Our goal: tune the shear strain between [11-20] and [0001] until the mean nearest-neighbour distance of ZrAl4C4 (P-3m1) comes to 2.047 Å, to within 0.001 Å. Each run is a PBE calculation done in the unnamed code. The settings we can run are 0, +1.5, +3 and +4.5 %, and those are the only ones available to us.

At 0 %, our first calculation comes out at 2.050 Å. Since the first run sat at one end of the range and its value was already too high, there is only one direction left to go. So we move to +3 %, which gives 2.044 Å.

A straight line through the two most recent points crosses the target at about +1.5 %. Running at the nearest setting, +1.5 %, gives 2.047 Å. So +1.5 % does it, with 2.047 Å. We got there in three runs.

Here are all the runs described above, in the order they were made.

```
strain (%)  mean nearest-neighbour distance (Å)
0                                         2.050
3                                         2.044
1.5                                       2.047
```